For SnS2 (CdI2 type), which biaxial strain in the (0001) plane gives an electronic permittivity of 7.95, within 0.01? We answer this with calculations in VASP, using PBE+D3(BJ). Only the settings -2.4, -1.6, -0.8 and 0 % are available for calculation.

The search starts at −1.6 %. The result there is 7.88.

This is below the target. With only one result, the direction is not yet known, so a second run at −2.4 % is needed. It yields 7.81.

A straight line through the last two runs reaches the target at about −0.80 %. The nearest available setting is −0.8 %, which gives 7.95.

The value lies inside the tolerance, so the search finishes with three runs.